Target: an effective electron mass of 0.27 mₑ for ScIn3O6 (R3), within 0.01 mₑ. Setting: share of In replaced by Al. Method: PBEsol in GPAW. Calculations are available only at 0, 33.3, 66.7 and 100 %.

A first run at 66.7 % yields 0.41 mₑ. This is too high. One run does not show which way to go. A second run at 0 % gives 0.27 mₑ. It matches the target of 0.27 mₑ within the tolerance. No further runs are needed.